My aim was a crystal with a density of 5.9 g/cm³, within 0.2 g/cm³, chosen from 13 crystals of two elements. I calculated each candidate's density in turn with r2SCAN+D3(BJ) in the unnamed plane-wave code.

Here is the mean atomic mass of each candidate, known in advance:

```
candidate    structure  mean atomic mass (u)
PbS          CsCl type                 119.6
KBr          rock salt                  59.5
SiO2            P6_422                  20.0
PbS            WC type                 119.6
SnSe2        CdI2 type                  92.2
Hf2Si           I4/mcm                 128.4
InSe         rock salt                  96.9
CaF2          fluorite                  26.0
MgS        zinc blende                  28.2
CdS        zinc blende                  72.2
TiTe2        CdI2 type                 101.0
TiSi              Cmmm                  38.0
SnTe       zinc blende                 123.2
```

Earlier results offer a useful hint for crystals of two elements. Those with a higher mean atomic mass mostly also have a higher density, so I chose with that in mind. First up is InSe, with a density of 6.5 g/cm³. The result is above the target, so I picked SnSe2, whose mean atomic mass is lower at 92.2 u. It gives 5.8 g/cm³. That value is what I was looking for, so the search ends with this crystal.